This search looks among 8 crystals of space group Cmcm that contain oxygen for one with a density of 5.780 g/cm³, within 0.100 g/cm³. Candidates are calculated one by one with r2SCAN in VASP.

The table below gives the mean atomic mass of each candidate, which is already known.

```
candidate  mean atomic mass (u)
SrPdS2O                    54.8
Hf3N2O3                    76.4
CrAg2O4                    47.4
CaPtO3                     56.6
SrPtS2O                    72.6
BaSrZr2O6                  50.3
SrNiS2O                    45.3
Sr3Sn2O7                   51.0
```

Earlier results for crystals of space group Cmcm that contain oxygen show a trend. Those with a higher mean atomic mass mostly have a higher density. We use this to guide the choice. For Hf3N2O3, the first candidate, the calculated density is 9.206 g/cm³. The value exceeds the target. Sr3Sn2O7, whose mean atomic mass is lower at 51.0 u, is calculated next. It gives 5.935 g/cm³. A linear estimate from the last two results gives a mean atomic mass of about 49.8 u. The closest remaining candidate is BaSrZr2O6, at 50.3 u. It gives 5.793 g/cm³. This matches the target of 5.780 g/cm³. The search stops with this crystal.